For LiNbF6 (R-3), the biaxial strain in the (0001) plane is to be found at which the density comes to 2.911 g/cm³, with a tolerance of 0.008 g/cm³. The runs are done with PBE in CP2K. Only the settings -3, -2, -1 and 0 % can be used for the runs.

The search is started at 0 %, where 2.790 g/cm³ results.

It is known that stretching a crystal usually lowers its density. With the current value too low, the search was therefore moved to -2 %, which gave 2.909 g/cm³. With this, the target of 2.911 g/cm³ is met within the tolerance, and the search is ended.